For AlBSbP (P3m1), we looked for the pressure at which the minimum direct gap was 2.99 eV, give or take 0.02 eV. We ran PBE0 in PySCF 2.15.1 at one setting after another. Before these calculations, the crystal structures had been relaxed with PBEsol. We restricted ourselves to 0, 3, 6, 9 and 12 GPa, because no calculations could be carried out at any other setting.

Our first run was at 0 GPa. It gave 2.68 eV. We had started at one end of the range, and the result there was already too low. Because no setting lay further out on that side, the search could only continue in the other direction. The next run used 3 GPa and returned 2.80 eV. The last two runs defined a straight line, which met the target at about 7.8 GPa. We chose 9 GPa as the nearest setting, and it gave 3.00 eV. Since this was close enough to the target of 2.99 eV, no further runs were needed.